This page records a search for the pressure that brings the lattice parameter a of Cd4HgSe4S (R3m) to 4.185 Å (tolerance 0.006 Å), using PBEsol in VASP. The only settings available for runs are 0, 2, 4 and 6 GPa.

I started at 6 GPa, which gives 4.153 Å.

The result so far is too low. Since pressure usually shortens the lattice parameters, I moved to 2 GPa, which gives 4.231 Å.

By a straight line through the two latest results the target lies at about 4.4 GPa. At 4 GPa, the closest available, I get 4.189 Å.

The target of 4.185 Å is met within the tolerance, and the search stops.

For reference, I have collected all of these runs below in the order I ran them.

```
pressure (GPa)	a (Å)
6	4.153
2	4.231
4	4.189
```